Screening films with (0001) faces by work function

Which of 12 films with (0001) faces has a work function of 4.975 eV, to within 0.090 eV? We calculate the work function one candidate at a time with r2SCAN in the unnamed code.

Here are the mean nearest-neighbour distances of the candidates, from calculations done before.

| candidate | crystal structure | film | mean nearest-neighbour distance (Å) |
|---|---|---|---|
| Co3Ir2(0001) | – | 10 Å, Ir at the surface | 2.4518 |
| WSiGe(0001) | P3_212 | 11.1 Å | 2.5108 |
| Os(0001) | hcp | 13.0 Å | 2.6252 |
| W4Mo(0001) | R-3m | 18.2 Å | 2.6548 |
| Ga3Pt2(0001) | P-3m1 | 15.8 Å | 2.5487 |
| BaMo3Te3(0001) | P6_3/m | 6.8 Å | 2.7876 |
| TaSiGe(0001) | – | 9 Å, Si at the surface | 2.5319 |
| Ni(0001) | R-3m | 12.0 Å | 2.4460 |
| Co(0001) | hcp | 13.9 Å | 2.4273 |
| Mn3Ir(0001) | – | 8 Å, Mn at the surface | 2.3509 |
| Li2AgGe(0001) | R-3m | 14.4 Å | 2.5748 |
| InCu2Sn2(0001) | – | 13 Å, In at the surface | 2.6259 |

Earlier work on films with (0001) faces shows that their work functions mostly fall as their mean nearest-neighbour distances grow, so the mean nearest-neighbour distance of a candidate is a fair guide to its work function.

1. The first candidate is WSiGe(0001), and its work function comes out as 4.349 eV.
2. This is too low, so we go to a crystal with a smaller mean nearest-neighbour distance: Co(0001), whose mean nearest-neighbour distance is 2.4273 Å. It gives 4.984 eV.

The search ends here, since this crystal is the one sought.